# Screening crystals that contain tungsten by effective hole mass

We now seek, among 11 crystals that contain tungsten, a crystal with an effective hole mass of 0.87 mₑ, allowing 0.02 mₑ. The effective hole mass is obtained with PBE+D3(BJ) in GPAW 26.7.0 for one candidate after another. We begin from the minimum direct gap of the candidates, available from earlier calculations and listed below.

| candidate | structure | minimum direct gap (eV) |
|---|---|---|
| W4TeSe7 | P3m1 | 1.2 |
| W2Mo2TeS7 | P3m1 | 1.1 |
| WMo3Se8 | Pmm2 | 1.0 |
| WS2 | P6_3/mmc | 1.8 |
| W3MoTe4Se4 | Cm | 0.8 |
| WMoSe4 | P-6m2 | 1.3 |
| W3MoSe4S4 | Pm | 1.2 |
| WMoO4 | Cm | 1.4 |
| W4SeS7 | P3m1 | 1.4 |
| WMo3TeS7 | P3m1 | 1.1 |
| W2Mo2Te3S5 | Cm | 1.2 |

Among crystals that contain tungsten, a larger minimum direct gap has mostly gone together with a smaller effective hole mass in earlier results, and the search makes use of this. We begin with W4SeS7 and obtain 0.81 mₑ. To bring the value up, we move to a smaller minimum direct gap and take WMoSe4, at 1.3 eV. The calculation gives 0.88 mₑ. This crystal satisfies the search, which ends here after two runs.